# Setting biaxial strain in the (0001) plane so that ZrHf (WC type) has the wanted density

Target: a density of 9.55 g/cm³ for ZrHf (WC type), with a tolerance of 0.02 g/cm³. The setting to vary is the biaxial strain in the (0001) plane, and the calculations use PBE in CP2K. The settings available for the runs are 0, +1, +2 and +3 %, and no others.

The search opens with a run at 0 %, which gives 9.66 g/cm³. So far the result is too high. We know that stretching a crystal usually lowers its density, so the next run uses +2 %. It gives 9.42 g/cm³.

Following a straight line through the two latest results, the target should lie near +0.9 %. The run at +1 %, the nearest setting, gives 9.54 g/cm³. This is within the tolerance, so the search ends here.